The goal is the pressure at which CaCuSnO4 (I4mm) has a mean nearest-neighbour distance of 2.055 Å, to within 0.001 Å. Each run uses MACE-MPA-0 in MACE. Calculations can be done for 0, 1.5, 3 and 6 GPa and for no other setting.

Start at 0 GPa. This gives 2.066 Å. So far the result is too high. We know that pressure usually brings the atoms closer together. That points to 3 GPa, which gives 2.055 Å. The target is 2.055 Å, and this result lies within the tolerance. We stop here.